Target minimum direct gap among crystals that contain gallium

Among 9 crystals that contain gallium, one with a minimum direct gap of 1.550 eV (tolerance 0.060 eV) is sought. Each candidate is calculated in turn with PBEsol in VASP.

Volume per atom for each candidate, from earlier calculations:

```
candidate	volume per atom (Å³)
Al4Ga2Sb3As3 (Cm)	25.812
Sc5GaIn2N8 (Cm)	11.348
Ga5As4P (I-4m2)	22.136
ScGa4BN6 (P3m1)	10.951
Sc2GaInN4 (Cmmm)	11.179
Al4GaAs3P2 (I-4m2)	21.844
Ga2BN3 (R3)	9.335
Ga4InP5 (I-4m2)	21.090
Ga2S3 (Imm2)	21.192
```

Guide: for crystals that contain gallium, earlier results show a smaller minimum direct gap mostly where the volume per atom is larger.

1. Start with Al4GaAs3P2: 1.427 eV.
2. The result is too low. Ga2S3, with the smaller volume per atom of 21.192 Å³, follows and gives 1.534 eV.

This is the crystal sought. The search took two runs.